The task is to find which of 9 gold-doped crystals that contain tellurium has a change in volume per atom of -2.47 %, within 0.10 %. The change in volume per atom is calculated for one candidate at a time with r2SCAN+rVV10 in the unnamed plane-wave code.

Values of distance to the site's neighbours for each candidate, from earlier calculations, are listed below.

```
candidate     crystal structure                      defect  mean distance to neighbours (Å)
ZnCu2GeTe4                  I-4  Au-doped, cell of 40 atoms                            2.676
GeSb2Te3S                   R3m  Au-doped, cell of 28 atoms                            2.626
Zn2CdTe3                   P3m1  Au-doped, cell of 24 atoms                            2.708
Sn2Pb4Te5Se                P3m1  Au-doped, cell of 36 atoms                            3.087
Sb2Te3                     R-3m  Au-doped, cell of 35 atoms                            2.951
Ge2Sn4Te3Se3                 Pm  Au-doped, cell of 24 atoms                            2.996
Cu2HgSiTe4                I-42m  Au-doped, cell of 40 atoms                            2.719
PbTe                  rock salt  Au-doped, cell of 32 atoms                            3.064
Ge2Sb2Te5                 P-3m1  Au-doped, cell of 36 atoms                            2.660
```

Earlier results for gold-doped crystals that contain tellurium show that those with a larger distance to the site's neighbours mostly have a smaller change in volume per atom. This guides the choice of candidates.

First run: Au-doped GeSb2Te3S, with a change in volume per atom of -0.14 %. Above target. Next is Au-doped PbTe, with a larger distance to the site's neighbours (3.064 Å). Result: -2.39 %. This crystal is the one sought, and the search ends.